Searching niobium-doped crystals for a crystal with the wanted change in volume per atom

You want to know which of 12 niobium-doped crystals comes to a change in volume per atom of 0.4 %, give or take 0.1 %. I work through them one at a time with PBEsol in Quantum ESPRESSO 7.5. The table below lists the distance to the site's neighbours of each candidate from earlier calculations.

```
candidate  crystal structure                                                             defect  mean distance to neighbours (Å)
WO3                   P4/nmm  Nb-doped, −1% biaxial strain in the (001) plane, cell of 32 atoms                             1.91
WSiC2                   P3m1                                         Nb-doped, cell of 32 atoms                             2.09
Zr3HfO8                P-4m2                                         Nb-doped, cell of 48 atoms                             2.00
ZrHfTiN3                P3m1                                         Nb-doped, cell of 24 atoms                             2.21
TlW6O18                 P6mm                                         Nb-doped, cell of 25 atoms                             1.98
Li2ZrWO6                  R3                                         Nb-doped, cell of 40 atoms                             1.99
HfMoN2                 P-6m2                                         Nb-doped, cell of 36 atoms                             2.28
Li2ZrTeO6                 R3                                         Nb-doped, cell of 40 atoms                             1.98
Hf4N3                    R3m                                         Nb-doped, cell of 28 atoms                             2.20
Li2HfMoO6                 R3                                         Nb-doped, cell of 40 atoms                             1.98
WMo2                  I4/mmm                                         Nb-doped, cell of 27 atoms                             2.73
HfMo2            cubic Laves                                         Nb-doped, cell of 24 atoms                             3.13
```

Among niobium-doped crystals, a larger distance to the site's neighbours mostly goes with a smaller change in volume per atom, according to earlier results. That guides which candidate I try. First comes Nb-doped WO3. Its change in volume per atom is 0.6 %. The value is too high. Next is Nb-doped Zr3HfO8, with a larger distance to the site's neighbours of 2.00 Å, and it gives -0.3 %. The value is too low. Next is Nb-doped Li2ZrTeO6, with a smaller distance to the site's neighbours of 1.98 Å, and it gives 0.4 %. This lies within the tolerance, so the search ends with this crystal after three runs.